Among 11 sheets that contain platinum, we look for one whose ionisation energy comes to 4.804 eV, allowing 0.050 eV. The ionisation energy is obtained with PBE+D3(BJ) in the unnamed plane-wave code, candidate by candidate.

As a starting point, the band gap of each candidate is taken from earlier calculations and shown in the table.

<table>
<tr><th>candidate</th><th>form</th><th>band gap (eV)</th></tr>
<tr><td>Hf4PtSe2S8</td><td>single layer</td><td>0.86</td></tr>
<tr><td>TiPtSnSe6</td><td>2 layers</td><td>0.48</td></tr>
<tr><td>PtSnS4</td><td>3 layers</td><td>1.06</td></tr>
<tr><td>PtS2</td><td>single layer</td><td>1.82</td></tr>
<tr><td>PtSe2</td><td>2 layers</td><td>0.24</td></tr>
<tr><td>Pt3Se4S2</td><td>2 layers</td><td>0.40</td></tr>
<tr><td>PtSnSe4</td><td>single layer</td><td>0.82</td></tr>
<tr><td>HfPt2S6</td><td>2 layers</td><td>0.98</td></tr>
<tr><td>PdPtCl4</td><td>2 layers</td><td>1.07</td></tr>
<tr><td>HfPt2Se6</td><td>2 layers</td><td>0.58</td></tr>
<tr><td>PtSn2Se2S4</td><td>single layer</td><td>1.43</td></tr>
</table>

In the search that follows, one guide is the trend seen earlier for sheets that contain platinum: where the band gap is larger, the ionisation energy is mostly higher as well.

We begin with PdPtCl4, which gives 6.302 eV. Above the target as it is, this result calls for a crystal with a smaller band gap. The choice falls on PtSe2, with 0.24 eV, which gives 4.798 eV. With this result inside the tolerance, the search among the crystals stops here.